Which of 11 crystals of two elements reaches a minimum direct gap of 3.478 eV, within 0.100 eV? We answer by computing candidates in turn with vdW-DF3-opt1 in Quantum ESPRESSO 7.5. The following table lists the volume per atom of every candidate from earlier calculations.

```
candidate           volume per atom (Å³)
HfSe2 (CdI2 type)                 24.503
SiO2 (Pa-3)                        7.431
GaN (NiAs type)                    9.736
GaSe (R3m)                        24.294
Nb2O5 (C2/m)                      13.979
GaAs (zinc blende)                22.577
ZnS (zinc blende)                 19.297
MgC2 (C2/m)                       11.903
GaN (rock salt)                    9.504
ZrO2 (P2_1/c)                     11.705
AlAs (wurtzite)                   23.021
```

Among crystals of two elements, those with a larger volume per atom mostly have a smaller minimum direct gap, according to earlier results. The search uses this trend.

We compute ZnS first and obtain 2.006 eV. The value lies below the target, so we move to a smaller volume per atom. ZrO2 has 11.705 Å³ and gives 3.649 eV. A linear estimate from the last two results suggests a volume per atom near 12.495 Å³. The closest remaining candidate is MgC2, with 11.903 Å³. Its result is 3.534 eV. The target, 3.478 eV, is thus met by this crystal. In total the search took three runs.